To find the biaxial strain in the (001) plane at which the density of Ti3PtSi4 (Pm) comes to 6.52 g/cm³ (within 0.01 g/cm³), I ran PBEsol calculations in VASP. Keep in mind that calculations could only be done for -1.5, 0, +1.5 and +3 %.

First try: 0 %, which gives 6.47 g/cm³. Here the physics helps: stretching a crystal usually lowers its density. With the current value too low, the search moves to -1.5 %, giving 6.52 g/cm³. That is within tolerance of the target, so the search stops here.